The search seeks, among 9 crystals that contain beryllium, one with a minimum direct gap of 7.4 eV to within 0.1 eV, calculating each candidate in turn with r2SCAN+D4 in VASP 6.6.1. The table lists the mean nearest-neighbour distance of each candidate as obtained in earlier calculations.

\begin{tabular}{lrr}
\hline
candidate & structure & mean nearest-neighbour distance (Å) \\
\hline
BeBr2 & Ibam & 2.19 \\
BeSe & zinc blende & 2.23 \\
BeS & zinc blende & 2.10 \\
BeTe & zinc blende & 2.44 \\
BeCl2 & CdI2 type & 2.25 \\
Be4CdSe2S3 & R3m & 2.18 \\
BeCl2 & Ibam & 2.03 \\
BeO & zinc blende & 1.64 \\
BeI2 & Ibam & 2.42 \\
\hline
\end{tabular}

Candidates are selected according to a trend among crystals that contain beryllium: earlier results show that a larger mean nearest-neighbour distance mostly goes with a smaller minimum direct gap.

1. BeCl2 (CdI2 type) is taken first and gives 6.9 eV.
2. Since the value is too low, BeBr2 follows, with its smaller mean nearest-neighbour distance of 2.19 Å. The result is 6.2 eV.
3. Against the rule of thumb, BeBr2 lies further from the target, a sign that mean nearest-neighbour distance is not all that counts. To raise the result, BeCl2 (Ibam), with a smaller mean nearest-neighbour distance of 2.03 Å, is calculated next: 7.4 eV.

This crystal meets the criterion, and the search concludes after three runs.